Which of 11 crystals of space group Cmmm has a mean nearest-neighbour distance of 2.52 Å, within 0.01 Å? The mean nearest-neighbour distance is calculated for one candidate at a time with EAM in LAMMPS. The following table gives the mean atomic mass of every candidate, which is known in advance.

```
candidate  mean atomic mass (u)
CuAu3                       164
FePd3                        94
ZrTa                        136
FeCoPt2                     126
TiW7                        167
TiTaMo4                     102
ZrTiW12                     168
Ni3Pt                        93
Fe2CoNi                      57
Fe2PdPt                     103
NiCu7                        63
```

The choice of candidates is guided by earlier results for crystals of space group Cmmm: there, a higher mean atomic mass mostly comes with a larger mean nearest-neighbour distance.

The first crystal to be calculated is FePd3, and the result is 2.70 Å. Since the value is too high, a candidate with a lower mean atomic mass is chosen next. This is Fe2CoNi, whose mean atomic mass is 57 u, and its result is 2.51 Å. With this result inside the tolerance, the crystal is identified, and the workflow stops after two runs.